**Screening sheets that contain gallium for a specified minimum direct gap**

The aim here is to identify, among 14 sheets that contain gallium, a crystal whose minimum direct gap equals 2.84 eV within 0.08 eV. Candidates are calculated one after another with r2SCAN+D3(BJ) in VASP.

Earlier calculations provide the mean nearest-neighbour distance for every candidate, as given in the following table.

| candidate | form | mean nearest-neighbour distance (Å) |
|---|---|---|
| Ga3In3Te2Se4 | 2 layers | 2.5626 |
| GaSe | turned 180°, Se over Se | 2.4436 |
| Ga4SeS3 | single layer | 2.3475 |
| GaIn3Te4 | single layer | 2.7273 |
| GaTlTeSe | 2 layers | 2.6575 |
| Ga2TeS | 2 layers | 2.4620 |
| GaSb3Te2SeS3 | single layer | 2.6195 |
| Ga3In3Se4S2 | 2 layers | 2.4722 |
| GaIn3Se2S2 | 2 layers | 2.4924 |
| Ga4In2Se3S3 | 2 layers | 2.4065 |
| GaS | parallel, S over Ga | 2.3266 |
| Ga5InTe6 | 2 layers | 2.5751 |
| Ga3InSe4 | single layer | 2.4751 |
| Ga5InSe6 | 2 layers | 2.4632 |

Previous results for sheets that contain gallium indicate that the minimum direct gap is mostly smaller where the mean nearest-neighbour distance is larger. This relation informs the selection.

1. The first candidate is Ga4In2Se3S3, for which the minimum direct gap comes out as 1.98 eV.
2. The result lies below the target. A candidate with a smaller mean nearest-neighbour distance is therefore selected, namely GaS, at 2.3266 Å, and its calculation yields 2.79 eV.

The result matches the target of 2.84 eV, so this crystal is the one sought.